## On the dependence of the volume per atom of Ru (hcp) on biaxial strain in the (0001) plane

At which biaxial strain in the (0001) plane does the volume per atom of Ru (hcp) reach 13.325 Å³, within 0.030 Å³? Calculations with LDA in GPAW 26.7.0 are used to answer this. Calculations are available at -1.6, -0.8, 0, +0.8 and +1.6 % and at no other settings.

The first run, at 0 %, gives 13.032 Å³.

So far the result is too low. It is known that stretching a crystal usually gives it more volume, and this points the search toward +1.6 %. The value there is 13.333 Å³.

With this result inside the tolerance, the search stops here, having taken two runs.